For IrO2 (Pa-3), the question is what biaxial strain in the (111) plane gives a volume per atom of 9.71 Å³, within 0.02 Å³. Runs at different settings were calculated in the unnamed plane-wave code with PBEsol. No settings other than -1, 0, +1 and +2 % can be used in the calculations.

A first run is made at +2 %, and it gives 9.82 Å³. The current result is too high. From physics it is known that stretching a crystal usually gives it more volume. Following this, the next run used 0 % and gave 9.58 Å³. A straight line through the last two runs reaches the target at about +1.1 %. The nearest setting available is +1 %, which gives 9.70 Å³. This result is close enough to the target of 9.71 Å³, and the search stops after three runs.